### Biaxial strain in the (010) plane as a control on the volume per atom of In2Cd3SnO8 (Cm)

The question here concerns In2Cd3SnO8 (Cm): for what biaxial strain in the (010) plane is its volume per atom equal to 14.46 Å³, within 0.01 Å³? I address it with PBEsol, as implemented in VASP. Calculations are available only at the following settings: -0.8, 0, +0.8 and +1.6 %.

The first run, at 0 %, gives 14.27 Å³. The value so far is too low. Since stretching a crystal usually gives it more volume, I move to +0.8 %, which gives 14.36 Å³. From the last two runs, a linear estimate puts the target at roughly +1.69 %. At +1.6 %, the nearest available setting, the result is 14.46 Å³. With this result inside the tolerance, no further runs are needed. The search took three runs.